**Setting the volume per atom of Ti4TaC5 (I4/mmm) by variation of biaxial strain in the (100) plane**

For Ti4TaC5 (I4/mmm), the biaxial strain in the (100) plane is varied until the volume per atom comes to 10.677 Å³ within 0.020 Å³. Method: PET-MAD-S 1.6, program: UPET. The available settings are limited to -0.8, 0, +0.8 and +1.6 %.

The first run is made at 0 %. Result: 10.422 Å³. Result so far: too low. It is known that stretching a crystal usually gives it more volume. Accordingly, +0.8 % was run next and gave 10.543 Å³.

A straight line through the last two runs reaches the target at about +1.69 %. The nearest available setting, +1.6 %, gives 10.668 Å³. At +1.6 %, 10.668 Å³ lies within the tolerance. The search ends after three runs.